A search over crystals of space group P1 that contain oxygen for a set band gap

Which crystal has a band gap of 1.59 eV, within 0.20 eV? There are 14 crystals of space group P1 that contain oxygen to choose from. We calculate the band gap for one at a time, with PBE in VASP 6.6.1.

The mean atomic mass is known in advance for each crystal. Here are the values.

| candidate | mean atomic mass (u) |
|---|---|
| ZrTiAl2O7 | 27.73 |
| Be4Cd4Te5O3 | 73.23 |
| BO2 | 14.27 |
| Al8O11 | 20.62 |
| Bi2Te2O3 | 103.02 |
| HfSi3O8 | 32.56 |
| SiGeO4 | 27.45 |
| Zn3In4O | 83.93 |
| Zr7O16 | 38.89 |
| H4C6NClO2 | 11.25 |
| Ga2Ge2O3 | 47.53 |
| Mg2Ti3O3 | 30.03 |
| CaAl2Si6O16 | 20.74 |
| H9O4F | 6.58 |

Earlier results for crystals of space group P1 that contain oxygen show that those with a higher mean atomic mass mostly have a smaller band gap. We use this to choose the next candidate.

We start with ZrTiAl2O7. The result is 2.14 eV.

We are too high. A crystal with a higher mean atomic mass should help. HfSi3O8 has 32.56 u and gives 5.01 eV.

For HfSi3O8 the value moved the wrong way. The rule of thumb fails here. The mean atomic mass alone does not decide the result. We continue. We are too high. A crystal with a higher mean atomic mass should help. Zn3In4O has 83.93 u and gives 0.00 eV.

The last two results define a straight line. On it, the target falls at a mean atomic mass of about 67.63 u. Be4Cd4Te5O3 comes closest, with 73.23 u, and gives 1.53 eV.

This crystal meets the target of 1.59 eV. We stop after four runs.